Among 11 crystals that contain molybdenum, we seek one whose minimum direct gap is 1.036 eV within 0.030 eV, calculating candidates one by one with rev-vdW-DF2 in VASP 6.6.1. All structures had been relaxed beforehand at the PBE+D3(BJ) level.

For each candidate, the mean atomic mass is available beforehand, as shown below.

```
candidate  structure  mean atomic mass (u)
WMoSe2S2        P3m1                    84
MoSeS           P3m1                    69
MoSeS          P-3m1                    69
MoS2             R3m                    53
MoSeS         P6_3mc                    69
ZrMoTeO8        P3m1                    40
Mo2SeS3         C2/m                    61
WMoSe4          Pmma                    99
W3MoSe6S2         Pm                    99
Mo2SeS3           Cm                    61
MoSeS           C2/m                    69
```

The choice is guided by earlier results for crystals that contain molybdenum, in which the minimum direct gap is mostly smaller where the mean atomic mass is higher.

The first candidate is MoSeS (P-3m1), whose minimum direct gap comes out at 1.588 eV. As the result exceeds the target, the next candidate should have a higher mean atomic mass. WMoSe2S2, with 84 u, yields 1.461 eV. The value lies above the target, and WMoSe4, whose mean atomic mass of 99 u is higher, is tried next. The result is 1.047 eV. This is the crystal that was looked for, and no further candidates need be examined.